At which share of In replaced by Al does the volume per atom of InAgO2 (P6_3/mmc) reach 13.504 Å³, within 0.300 Å³? I answer this with PBEsol calculations in VASP. The settings I can compute are limited to 0, 16.7, 50, 83.3 and 100 %.

Run one, at 0 %: 14.656 Å³. My first run used the setting at one end of the range, and its result came out too high. That leaves only settings on one side, so I ran 50 % next, which gives 12.667 Å³. A straight line through the last two runs reaches the target at about 29 %. The nearest available setting is 16.7 %, which gives 13.974 Å³. I stop here without a hit. The target, 13.504 Å³, falls between the results for the adjacent settings 16.7 % and 50 %, and neither result is close enough. I record 16.7 % as the closest, with 13.974 Å³, and a linear estimate of about 29 % for the point where 13.504 Å³ would be reached.